The density of Ni3Ge (Cu3Au type) was to be brought to 9.121 g/cm³, within 0.005 g/cm³, by choice of the strain along [111] under uniaxial stress. The runs used PET-OMat-S in UPET 0.3.1. Only the settings -0.8, 0, +0.8 and +1.6 % were available for the runs.

At 0 %, the first run gave 9.090 g/cm³. The next setting, -0.8 %, was chosen on the side indicated by the fact that stretching a crystal usually lowers its density, as the value so far was too low. It gave 9.124 g/cm³. This was close enough to 9.121 g/cm³, and the search was closed after two runs.